**Matching a required mean nearest-neighbour distance within crystals of space group R3m that contain selenium**

Goal: pick, from 11 crystals of space group R3m that contain selenium, a crystal with a mean nearest-neighbour distance of 2.68 Å within 0.01 Å. The mean nearest-neighbour distance comes from optPBE-vdW runs in VASP 6.6.1, one candidate at a time. Below, the table shows the mean atomic mass already available for all candidates.

\begin{tabular}{lr}
\hline
candidate & mean atomic mass (u) \\
\hline
ZnAlPSe & 50.58 \\
NbSe2 & 83.62 \\
Sn4TeSeS6 & 72.81 \\
MgCdSe2 & 73.66 \\
Sc2TeSe2 & 75.09 \\
MoSe2 & 84.63 \\
Ga2TeSe2 & 85.00 \\
ScGe2BiSe5 & 88.23 \\
ZnAlSeN & 46.34 \\
Sb2TeSe2 & 105.81 \\
ZnAlSbSe & 73.27 \\
\hline
\end{tabular}

Within crystals of space group R3m that contain selenium, a higher mean atomic mass mostly means a larger mean nearest-neighbour distance, as earlier results show. This trend steers the selection.

We start with MoSe2, which gives 2.56 Å.

Too low. The next choice is ScGe2BiSe5, with a higher mean atomic mass of 88.23 u, and it returns 2.72 Å.

The straight line through the two latest results hits the target near a mean atomic mass of 87.33 u. Ga2TeSe2, at 85.00 u, is the nearest remaining choice and returns 2.67 Å.

That value meets the target, which identifies this crystal and ends the search.